Which of the films that contain selenium meets a target ionisation energy

The task is to find which of 9 films that contain selenium has an ionisation energy of 5.67 eV, to within 0.06 eV. Calculations with HSEsol in VASP 6.6.1 give the ionisation energy of one candidate at a time. The crystal structures rest on a relaxation with LDA, carried out before the present calculations.

The table below collects the band gap of every candidate, taken from earlier calculations.

```
candidate        crystal structure                    film  band gap (eV)
Sc2GeTe3Se(010)               Imm2                   8.6 Å           0.75
Fe3Se2S4(001)                    –  8 Å, Se at the surface           1.87
TlBiTeSe(11-20)                R3m                   4.3 Å           1.75
Cd2TeSe(11-20)                P3m1                   6.6 Å           2.57
MgSnSeS(11-20)                 R3m                   3.9 Å           2.99
CdHgSeS(11-20)                 R3m                   4.2 Å           2.45
CdSe(10-10)               wurtzite                   3.7 Å           2.67
NaNbSeS(11-20)               P-6m2                   8.5 Å           0.47
Hg2TeSe(11-20)                P3m1                   8.8 Å           1.44
```

For films that contain selenium, earlier results link a larger band gap to a higher ionisation energy in most cases, and the search relies on this link. The first candidate is CdSe(10-10), and its ionisation energy is 6.10 eV. Too high, so we pick a crystal with a smaller band gap. The choice is Fe3Se2S4(001), at 1.87 eV, which gives 5.84 eV. The last two results, joined by a straight line, reach the target at a band gap of about 1.35 eV. Next comes Hg2TeSe(11-20), the closest left at 1.44 eV, which gives 5.69 eV. With 5.69 eV, Hg2TeSe(11-20) meets the target after three runs.